For Ta2Nb3N5 (C2/m), the aim is a density of 11.17 g/cm³, within 0.03 g/cm³. The pressure is varied, and each setting is calculated with r2SCAN in the unnamed plane-wave code. Calculations are available only at 0, 4, 8, 12 and 16 GPa.

The first setting tried is 16 GPa. It gives 11.47 g/cm³. So far the value is too high. The relevant fact is that pressure raises the density. Accordingly, 12 GPa is tried next. Its result is 11.35 g/cm³.

The value moved toward the target but did not reach it. A run further along, at 8 GPa, gives 11.22 g/cm³. The right direction is now known, but more is needed. The next run at 4 GPa gives 11.09 g/cm³. The neighbouring settings 4 GPa and 8 GPa bracket the target of 11.17 g/cm³. Neither result lies within the tolerance. The closer of the two is 8 GPa, with 11.22 g/cm³. A straight line between the two results reaches the target at about 6.5 GPa.